# Search over shear strain between [110] and [001] for a chosen mean nearest-neighbour distance of AlFe2Co (P4/mmm)

For AlFe2Co (P4/mmm), the shear strain between [110] and [001] that gives a mean nearest-neighbour distance of 2.38 Å, within 0.01 Å, is sought with PBEsol calculations in VASP 6.6.1. The search is limited to runs at 0, +1.5, +3 and +4.5 %.

Starting at 0 % gives 2.44 Å.

The first run used the extreme setting and gave a value that is too high, so only settings on one side remain. The next is +3 %, which gives 2.40 Å.

On a straight line through the last two points, the target lies at about +4.5 %. A run at the nearest setting, +4.5 %, gives 2.38 Å.

That is close enough to 2.38 Å, within tolerance, so no further run is made.